Using PET-OMAD-S in UPET, we determine at which pressure the density of KCuH2O2 (C2) comes to 2.96 g/cm³, within 0.07 g/cm³. Keep in mind that runs exist only for 0, 2.5, 5 and 10 GPa, so the answer must be one of these settings.

The first run, at 10 GPa, gives 3.76 g/cm³. The value so far is too high. Since pressure raises the density, the next setting to try is 5 GPa, which gives 3.38 g/cm³.

The last two results, joined by a straight line, reach the target at about -0.5 GPa. Taking the nearest available setting, 0 GPa, gives 2.77 g/cm³. A straight line through the last two runs reaches the target at about 1.6 GPa. The nearest available setting is 2.5 GPa, which gives 3.13 g/cm³. The search ends without a match. Settings 0 GPa and 2.5 GPa sit next to each other and their results enclose 2.96 g/cm³, yet both fall outside the tolerance. The best available choice is 2.5 GPa, giving 3.13 g/cm³, and a straight line between the two results would reach the target near 1.3 GPa.